The task is to find, among 13 crystals that contain titanium, a crystal whose elastic constant C11 is 423.58 GPa within 10.00 GPa. Each candidate is calculated in turn with PET-OMAD-S, using UPET.

Table: formation energy for each candidate, taken from earlier calculations.

```
candidate  structure  formation energy (eV/atom)
Ti2NbN2          R3m                     -1.5332
ZrHfTiN3        I4mm                     -1.9260
TiNbMo2      Heusler                     -0.0837
Ti3InC         Pm-3m                     -0.6300
HfTi3Ge2        I4mm                     -0.6988
Zr2Ti2CN3        R3m                     -1.6874
ZrTi6N7         R-3m                     -1.9446
Hf2Ti2C3N        R3m                     -1.2191
Hf3TiC2N2       P4mm                     -1.4829
Ti3SiB2     P6_3/mmc                     -0.4551
TiSnS4           I-4                     -0.6687
TiMo3N4        P-6m2                     -0.9054
TiAlC2          R-3m                     -0.1564
```

Guide for the search: in earlier results for crystals that contain titanium, a higher formation energy mostly came with a lower elastic constant C11.

First comes ZrHfTiN3, whose elastic constant C11 is 450.80 GPa. This is too high, so the next candidate has a higher formation energy: Zr2Ti2CN3, at -1.6874 eV/atom. It gives 426.15 GPa. This crystal is the one sought, and the search ends.